The question here is which of 12 crystals of three elements has a maximum zone-centre phonon frequency without LO shift of 2063 cm⁻¹, within 20 cm⁻¹. The maximum zone-centre phonon frequency without LO shift is calculated with WC in SIESTA, one candidate at a time.

We already have the mean nearest-neighbour distance of each candidate from earlier calculations. I have listed them here:

\begin{tabular}{lrr}
\hline
candidate & structure & mean nearest-neighbour distance (Å) \\
\hline
ZrSiO4 & Cmmm & 1.86 \\
BiVO4 & P-4m2 & 2.06 \\
BaGeF6 & R-3m & 1.95 \\
ScGaO3 & R-3c & 1.88 \\
GaInAs2 & R3m & 2.52 \\
MgZnO2 & Pmn2\_1 & 1.95 \\
NiRuGe2 & P4/mmm & 2.57 \\
CaCN2 & R-3m & 1.55 \\
Zn3TeS2 & I-4m2 & 2.41 \\
ZnCdSe2 & P3m1 & 2.51 \\
MgGa2Sb2 & R-3m & 2.69 \\
MgZnSe2 & Pmn2\_1 & 2.49 \\
\hline
\end{tabular}

What helps here is that, for crystals of three elements, earlier results show a larger mean nearest-neighbour distance mostly going with a lower maximum zone-centre phonon frequency without LO shift. I picked candidates on that basis.

First came ZnCdSe2. Its maximum zone-centre phonon frequency without LO shift came out at 216 cm⁻¹.

That is too low, so the next candidate has a smaller mean nearest-neighbour distance: CaCN2, with 1.55 Å. It gave 2059 cm⁻¹.

Since that is close enough to 2063 cm⁻¹, this crystal is the one the search was meant to find, and the search ends after two runs.